The target is a mean nearest-neighbour distance of 2.586 Å for GaIn3Se3S (P3m1), with a tolerance of 0.001 Å. The setting varied is biaxial strain in the (0001) plane. Each run is a PBE+D3(BJ) calculation in VASP. Calculations can be run at 0, +0.75, +1.5 and +2.25 % and at no other settings.

The search starts at +1.5 %. The result there is 2.600 Å.

A value that is too high calls for a change of setting. It is known that stretching a crystal usually moves its atoms apart. This points to 0 %. With 0 %, the value is 2.586 Å. This is within tolerance. The search ends at 0 %, with 2.586 Å, after two runs.